Which of 11 crystals of four elements has a mean nearest-neighbour distance of 1.925 Å, within 0.030 Å? Calculations with PET-OMat-S in UPET 0.3.1 are run for one candidate at a time.

The mean atomic mass of each candidate needs no new calculation. It is given in the table below.

| candidate | mean atomic mass (u) |
|---|---|
| ZrTiPt2Si2 (Pmn2_1) | 98 |
| ZrNbNi2Si4 (Pmmm) | 52 |
| Cd2SiSnO6 (R3) | 47 |
| Hf3Co4Ni2Si6 (C2/m) | 70 |
| Sr2TaInO6 (I4/m) | 57 |
| CaLi2GeO4 (I-42m) | 24 |
| NiPd5Si2Ge (Amm2) | 80 |
| GeSnPb2Cl8 (Pm) | 74 |
| V3Al3Bi2Sb (C2) | 86 |
| CoNi2IrSi4 (Pm) | 60 |
| SiGeSn2S8 (C2) | 50 |

Earlier results for crystals of four elements show that a higher mean atomic mass mostly goes with a larger mean nearest-neighbour distance. This trend guides the choice of candidates.

1. Sr2TaInO6 is calculated first. The result is 2.140 Å.
2. Too high a value calls for a lower mean atomic mass. The candidate SiGeSn2S8, with 50 u, is calculated next and gives 2.228 Å.
3. The result for SiGeSn2S8 moved away from the target, against the rule of thumb. The mean atomic mass is therefore not all that counts. The search goes on. Since the result is too high, a candidate with a lower mean atomic mass is chosen. CaLi2GeO4 has a mean atomic mass of 24 u and gives 1.907 Å.

With this result the sought crystal is found. The search is complete.